## Dependence of the density of Si5GeN8 (Pm) on biaxial strain in the (001) plane

Calculations with PBE in VASP 6.6.1 are used to find the biaxial strain in the (001) plane at which Si5GeN8 (Pm) has a density of 3.590 g/cm³, within 0.010 g/cm³. No settings other than -4.5, -3, -1.5 and 0 % can be used for runs.

A first run is made at 0 % and gives 3.523 g/cm³. Because stretching a crystal usually lowers its density, and the value so far is too low, the search was moved to -3 %. A value of 3.666 g/cm³ was found.

A straight line through the last two runs reaches the target at about -1.4 %. The nearest available setting, -1.5 %, gives 3.593 g/cm³. The target of 3.590 g/cm³ is thereby met within the tolerance. No further runs are needed.